# Finding the strain along [0001] under uniaxial stress at which Si4SnC5 (R3m) reaches a given uniaxial stress

At which strain along [0001] under uniaxial stress does the uniaxial stress of Si4SnC5 (R3m) reach 6.1 GPa, within 0.6 GPa? Calculations with GFN1-xTB in tblite answer this. Runs are available only at -1.6, -0.8, +0.8 and +1.6 %.

The run at −1.6 % comes first and gives −6.5 GPa.

The value so far is too low. Since more stretching needs more tensile stress, the next setting is +0.8 %, which gives 3.1 GPa.

From a straight line through the last two runs, the estimate is +1.55 %. The run at +1.6 %, nearest to it, gives 6.2 GPa.

This lies close enough to the target of 6.1 GPa, and the search is complete after three runs.